**Selecting from crystals that contain nitrogen by density**

Candidates from 10 crystals that contain nitrogen are calculated one by one with PBE in VASP until one has a density of 6.44 g/cm³ within 0.20 g/cm³.

The table gives the known mean atomic mass of each candidate.

| candidate | mean atomic mass (u) |
|---|---|
| Si4N (R3m) | 25.27 |
| Ga4PN3 (P-4m2) | 43.99 |
| AlGa3N2 (P-3m1) | 44.03 |
| AlSi2N (P3m1) | 24.29 |
| SnAs2H4N2 (C2/m) | 33.40 |
| NaWN2 (P4/mmm) | 58.71 |
| La3N (Fm-3m) | 107.68 |
| NbNO3 (R-3c) | 30.98 |
| MgSi3N2 (P6mm) | 22.76 |
| SiH8N2F6 (Fm-3m) | 10.48 |

Since earlier results for crystals that contain nitrogen show that a higher mean atomic mass mostly goes with a higher density, the choice follows this trend.

1. First, AlSi2N is calculated, giving 2.61 g/cm³.
2. Since the result is too low, we turn to a higher mean atomic mass and take NaWN2 (58.71 u). It gives 7.79 g/cm³.
3. A straight line through the last two results puts the target at a mean atomic mass of about 49.74 u. Of those left, AlGa3N2 (44.03 u) comes nearest and gives 4.59 g/cm³.

After three runs, the search (target: 6.44 g/cm³) ended without a match. The results and the guiding rule point to a mean atomic mass between 44.03 u and 58.71 u, yet no remaining candidate lies in that interval. The closest result was 7.79 g/cm³, for NaWN2.